The mean nearest-neighbour distance is to be calculated with PBEsol in GPAW 26.7.0, one crystal at a time, until one of 11 crystals that contain carbon is found with a value of 2.244 Å, within 0.010 Å. The mean atomic mass of each candidate is already known and is listed below.

```
candidate           mean atomic mass (u)
SiGeSnPb2C3 (P1)                    83.7
Si4SnC5 (R3m)                       29.1
Si5Ge2C3 (C2)                       32.2
TaW3C2N2 (Cm)                       98.1
Ta3Ga2Mo3C4 (P3m1)                  84.8
GeSnPbC (Pmm2)                     102.6
YRe2SiC (Cmcm)                     100.3
Ti3TaNb2C6 (P-6m2)                  48.5
Sc2C (R-3m)                         34.0
HfTa2V2C5 (Immm)                    70.2
TiNbC (R3m)                         50.9
```

A guide for the search comes from earlier results for crystals that contain carbon. Within this group, a higher mean atomic mass mostly goes with a larger mean nearest-neighbour distance.

The first candidate is Si5Ge2C3, with a mean nearest-neighbour distance of 2.011 Å. Because the last result falls short of the target, Ta3Ga2Mo3C4 is taken next for its higher mean atomic mass of 84.8 u. Its result is 2.241 Å. This value satisfies the tolerance, and the search among the crystals stops with this one.